Using PET-OMAD-S in UPET, we calculate the elastic constant C11 of 12 crystals that contain lead one by one until we find a value within 7 GPa of 226 GPa. Earlier calculations give the following values of mean nearest-neighbour distance for the candidates:

| candidate | structure | mean nearest-neighbour distance (Å) |
|---|---|---|
| Li2PbSbN | P4/mmm | 2.3911 |
| GeSnPbC | P3m1 | 2.3657 |
| Sc3GaPb | Pm-3m | 2.7064 |
| Ta2PbO6 | P-31m | 2.0510 |
| SnPbC2 | P-4m2 | 2.2090 |
| Ag2PbAsP | P4mm | 2.6924 |
| Ge2Pb | P-3m1 | 2.5386 |
| SiSn2Pb | P3m1 | 2.6738 |
| SnPbO3 | cubic perovskite | 2.2056 |
| Ge5Sn2Pb3 | R3m | 2.6848 |
| ZnPbSeS | P3m1 | 2.4880 |
| SnPb4Te5 | I4/mmm | 3.1911 |

We rely on a trend seen earlier for crystals that contain lead: where the mean nearest-neighbour distance is larger, the elastic constant C11 is mostly lower. This helps decide which candidate comes next.

We start with GeSnPbC. It gives 107 GPa. The result falls short, so we pick Ta2PbO6, with a smaller mean nearest-neighbour distance of 2.0510 Å. Its result is 227 GPa. That meets the requirement, and this crystal is the one the search was after. The search took two runs.